The biaxial strain in the (001) plane is varied until the volume per atom of La2Ga4FeNi (Amm2) comes to 20.62 Å³, within 0.05 Å³. The runs use PET-OMat-S in UPET 0.3.1. Runs can only be done at 0, +1.2, +2.4 and +3.6 %.

A first run at +3.6 % gives 21.27 Å³. The current result is too high, and stretching a crystal usually gives it more volume. The search therefore continues with +2.4 %, which gives 20.94 Å³. By a linear estimate from the last two runs, the target lies at about +1.2 %. The next run uses the nearest setting, +1.2 %, and gives 20.61 Å³. That meets the target within the tolerance, so the search finishes with three runs.

Below is a summary of all the runs, kept in the order in which they were done.

| strain (%) | volume per atom (Å³) |
|---|---|
| 3.6 | 21.27 |
| 2.4 | 20.94 |
| 1.2 | 20.61 |